Task: find the pressure that brings the lattice parameter b of KScSn2O6 (Amm2) to 5.4739 Å. The result may deviate by 0.0090 Å. We compute with PBEsol in VASP 6.6.1. Only the following settings can be computed: 0, 4, 8 and 16 GPa.

The search begins at 0 GPa. This gives 5.6407 Å. The value so far is too high. We know that pressure usually shortens the lattice parameters. The next setting is therefore 8 GPa. It gives 5.5444 Å.

From the last two runs, a straight line gives about 13.9 GPa. We take 16 GPa, the nearest setting. It returns 5.4688 Å. That lies within the tolerance. The search took three runs.